The minimum direct gap of Al4AsP3 (P-4m2) was to be brought to 2.21 eV, within 0.01 eV, by choice of the biaxial strain in the (001) plane. The runs used HSE06@PBE in GPAW 26.7.0. Relaxation of the structures had been done with PBE, ahead of the calculations listed here. No runs were possible between or beyond the listed settings, which were 0, +0.75, +1.5 and +2.25 %.

The run at 0 % came first and gave 2.25 eV.

After the first run at an extreme setting gave a value that was too high, the search was limited to settings on one side. The result for +1.5 % was 2.10 eV.

A linear estimate from the last two runs put the target at about +0.40 %. The run was made at +0.75 %, the nearest available, and gave 2.18 eV.

Between the neighbouring settings 0 % and +0.75 % the result passed through 2.21 eV, but no available setting came within the tolerance. The closest result, 2.18 eV, came from +0.75 %. A linear estimate put the crossing at about +0.43 %.

A record of all runs, in the order in which they were performed, is given below.

```
strain (%)  minimum direct gap (eV)
0                              2.25
1.5                            2.10
0.75                           2.18
```